The aim is to find the pressure that gives HfCd4SnO8 (P2/m) a lattice parameter a of 5.604 Å, within 0.004 Å. This is worked out with a series of calculations using PBE in VASP. Results can be obtained for 0, 2.5, 5 and 7.5 GPa and nothing in between.

The first run, at 0 GPa, gives 5.611 Å. With the current value too high, we can use a simple physical fact. Pressure usually shortens the lattice parameters. Following this, the search moves to 2.5 GPa and obtains 5.592 Å. No setting hits the target. The target of 5.604 Å lies between the results for 0 GPa and 2.5 GPa, two neighbouring settings, yet neither comes within the tolerance. The closest is 0 GPa, at 5.611 Å. A straight line between the two results would reach the target at about 0.9 GPa.